The aim is to identify, among 15 crystals that contain tungsten, a crystal whose maximum zone-centre phonon frequency without LO shift is 599.90 cm⁻¹ within 20.00 cm⁻¹. Calculations with PET-OMat-S in UPET are performed on one candidate at a time. Each candidate's mean atomic mass has been determined previously and is shown below.

```
candidate  structure  mean atomic mass (u)
Zr2VMn4W        R-3m                    80
Mg2WGeO6          R3                    40
TiWAs2          Imm2                    95
Ti2TaWSi4       Pmm2                    72
AgW4            Fmmm                   169
WMo3N4          P2/m                    66
VCo2WSi2      Pmc2_1                    68
TiAl6W          C2/m                    49
ZrRuWN3          P-6                    70
NbCo6W         P-6m2                    79
W3MoO12         I4mm                    52
V4W4Si3Sn      P-43m                    95
TiV2W        Heusler                    83
NaW3O9        P6/mmm                    55
WMo3            Cmme                   118
```

Among crystals that contain tungsten, previous calculations indicate that a higher mean atomic mass generally accompanies a lower maximum zone-centre phonon frequency without LO shift. The search is directed accordingly.

The first calculation concerns NaW3O9 and yields a maximum zone-centre phonon frequency without LO shift of 665.87 cm⁻¹. Because this value is above the target, the next calculation concerns VCo2WSi2, whose mean atomic mass is higher, at 68 u. It returns 457.44 cm⁻¹. The value lies below the target. The next candidate is therefore WMo3N4, with a lower mean atomic mass of 66 u, and its calculation yields 599.54 cm⁻¹. This crystal is therefore the one sought, and the search concludes.